**Finding the share of Cu replaced by Pd that gives Zr3Cu4Si2 (P-62m) a chosen density**

For Zr3Cu4Si2 (P-62m), the density should reach 8.389 g/cm³, within 0.060 g/cm³. The task is to find the share of Cu replaced by Pd at which this happens. Each run is a PBEsol calculation in GPAW. Runs are possible only at the following settings: 0, 25, 50, 75 and 100 %.

The search begins at 25 %. Here the result is 7.393 g/cm³.

The first result is too low. It is not yet clear which way to go. To find out, a run at 75 % follows. It gives 8.193 g/cm³.

The value moved toward the target, but it did not reach it. So I went further, to 100 %. The result is 8.414 g/cm³.

This result is within the tolerance of the target. The search ends here.